We wish to determine the pressure for which TaNbN2 (Pmm2) has a mean nearest-neighbour distance of 2.1732 Å, allowing a tolerance of 0.0010 Å. Each trial is a calculation with LDA, carried out in GPAW 26.7.0. The admissible settings for a run are 0, 5, 10 and 15 GPa. No other values can be treated.

Starting at 0 GPa, we obtain 2.1907 Å. As the value found so far is too high and pressure usually brings the atoms closer together, the search continues with 10 GPa. The result at this setting is 2.1731 Å. This value is close enough to 2.1732 Å, and the search is complete after two runs. An interpolation between the runs places the exact value 2.1732 Å at roughly 9.94 GPa.